Which of 11 crystals of space group F-43m that contain chlorine comes to an effective electron mass of 0.27 mₑ, within 0.03 mₑ? Calculations with PBEsol in Quantum ESPRESSO 7.5, made one candidate at a time, answer this. I list below the band gap of the candidates, as known from earlier calculations.

| candidate | band gap (eV) |
|---|---|
| CsRbPdCl6 | 1.278 |
| CsTlSnCl6 | 2.436 |
| CsNaYTlCl6 | 4.209 |
| Li6AsClO5 | 3.797 |
| CsRbSnCl6 | 2.513 |
| CsRbPtCl6 | 1.879 |
| CsRbInAgCl6 | 0.761 |
| CsRbLiInCl6 | 2.867 |
| CsKNaYCl6 | 5.033 |
| CsRbNaYCl6 | 5.056 |
| CsKInAgCl6 | 0.758 |

Among crystals of space group F-43m that contain chlorine, a larger band gap has mostly gone with a larger effective electron mass in earlier results. This guided the choice of candidates. A first calculation for CsRbPtCl6 gave 0.76 mₑ. To bring the value down, I chose CsKInAgCl6, whose band gap is smaller at 0.758 eV. Its result was 0.26 mₑ. With this result inside the tolerance, this crystal is the one sought, found after two runs.